Which biaxial strain in the (001) plane gives TiAl (P4/mmm) a volume per atom of 16.17 Å³, within 0.04 Å³? Calculations with PBEsol, carried out in the unnamed code, settle this. The accessible settings are limited to -3, -1.5, 0, +1.5 and +3 %.

A first run at 0 % gives 15.78 Å³.

Because stretching a crystal usually gives it more volume, the search can respond to a value that is too low in a definite way. It continues with +3 %. That run gives 16.15 Å³.

This lies within the tolerance of the target, and the search ends.